Which of 11 crystals of space group P2/m has a mean nearest-neighbour distance of 2.178 Å, within 0.030 Å? This was determined by calculating the mean nearest-neighbour distance of one candidate at a time in VASP with r2SCAN. The known values of mean atomic mass for all candidates are given in the following table.

| candidate | mean atomic mass (u) |
|---|---|
| Ge2Sn4Te3Se3 | 103.32 |
| ReSnTe4 | 135.89 |
| NbVMo2Se8 | 80.63 |
| HfTiTaNbN4 | 69.53 |
| HfTa2N3 | 97.07 |
| PdPtTe2S2 | 103.47 |
| NbVMo2S8 | 49.35 |
| SiGe2SnO8 | 35.00 |
| ZrHf2C3 | 80.71 |
| Mg2ZnCd3O6 | 45.60 |
| NbVMo2O8 | 38.65 |

Among crystals of space group P2/m, mean atomic mass and mean nearest-neighbour distance mostly rise together according to earlier results. This trend was used to pick the next candidate.

For ReSnTe4, taken as the first candidate, 2.729 Å is obtained.

To bring the result down, ZrHf2C3 was tried, having a lower mean atomic mass of 80.71 u. It gives 2.325 Å.

From a straight line through the two most recent results, a mean atomic mass of about 60.63 u is expected to meet the target. HfTiTaNbN4, with 69.53 u, is nearest among those left and yields 2.188 Å.

This crystal is thus the one that was sought, found after three runs.